There are 13 candidates, all of them films with (11-20) faces. We want one with a net spin moment per atom of 0.93 μB, accurate to 0.07 μB. The calculations use PBE, run in Quantum ESPRESSO 7.5. For each candidate, the mean nearest-neighbour distance is known from earlier work. We list them here.

| candidate | crystal structure | film | mean nearest-neighbour distance (Å) |
|---|---|---|---|
| MnFeTe2(11-20) | P-3m1 | 4.1 Å | 2.679 |
| CoNiRu(11-20) | P3m1 | 3.9 Å | 2.385 |
| TiNbN2(11-20) | P-6m2 | 5.9 Å | 2.032 |
| CoPd(11-20) | R-3m | 5.4 Å | 2.467 |
| Rb2LiFeF6(11-20) | P-3m1 | 9.1 Å | 2.099 |
| CrAgS2(11-20) | R3m | 7.1 Å | 2.342 |
| MnCu(11-20) | R-3m | 5.1 Å | 2.515 |
| CdNiSe2(11-20) | R3m | 8.2 Å | 2.380 |
| FeNi(11-20) | R-3m | 7.5 Å | 2.431 |
| FeSb(11-20) | NiAs type | 4.0 Å | 2.542 |
| TiMo2N3(11-20) | – | 9 Å, Ti at the surface | 2.101 |
| CrSb(11-20) | NiAs type | 4.0 Å | 2.705 |
| Ta3Mo2N5(11-20) | – | 7 Å, Mo at the surface | 2.138 |

Among films with (11-20) faces, a larger mean nearest-neighbour distance mostly goes with a larger net spin moment per atom. This is known from earlier results. It helps us choose the next candidate.

The first candidate is CoPd(11-20). Its net spin moment per atom comes out as 1.15 μB.

We are above the target. We therefore move to a smaller mean nearest-neighbour distance. The candidate CoNiRu(11-20) has 2.385 Å and gives 0.93 μB.

The result agrees with the target 0.93 μB within the tolerance. The search ends with this crystal after two runs.